Which of 12 crystals of space group R-3m has a maximum zone-centre phonon frequency without LO shift of 538.71 cm⁻¹, within 20.00 cm⁻¹? Candidates are calculated one at a time with PBEsol using the unnamed code. Each candidate has a known volume per atom from previous calculations. The table shows these values.

| candidate | volume per atom (Å³) |
|---|---|
| Ta2Al3Pt | 15.3 |
| In4C3 | 16.7 |
| SiGe | 21.3 |
| Ta2BP | 13.9 |
| Hf2AlC | 16.3 |
| Ga2CO | 10.2 |
| Rb4PdPt | 40.3 |
| Pb6As3P | 32.2 |
| Al4GaN5 | 8.5 |
| GaInSb2 | 25.3 |
| Zn2GaIn3O8 | 12.1 |
| Sn2Pb3S5 | 24.9 |

For crystals of space group R-3m, earlier data link volume per atom and maximum zone-centre phonon frequency without LO shift in opposite directions. A larger volume per atom mostly comes with a lower maximum zone-centre phonon frequency without LO shift. The search follows this link.

Candidate one is Rb4PdPt. Its calculated maximum zone-centre phonon frequency without LO shift is 78.32 cm⁻¹.

This lies below the target. Next is SiGe, whose volume per atom is smaller, at 21.3 Å³. Its result is 480.59 cm⁻¹.

A linear estimate from the last two results points to a volume per atom near 18.6 Å³. The closest remaining candidate is In4C3 (16.7 Å³). Its result is 537.91 cm⁻¹.

This crystal reaches 538.71 cm⁻¹ within the tolerance. The search stops here.